For InPd (CsCl type) we seek the pressure that brings its change in volume per atom to -1.703 %, allowing a tolerance of 0.200 %. The calculations are run with PBEsol in GPAW. Runs are available at 2.5, 5, 7.5 and 10 GPa only, so the answer must be sought among these settings.

At 10 GPa the calculation gives -5.896 %. With the first run made at a limit of the range and its value too low, settings on only one side are left for consideration. 7.5 GPa is selected next. The result is -4.616 %. Drawing a straight line through the two most recent results, we expect the target near 1.8 GPa. We therefore run at 2.5 GPa, the closest setting to hand, and obtain -1.695 %. With -1.695 % at 2.5 GPa, the target of -1.703 % is met. In total three runs were needed.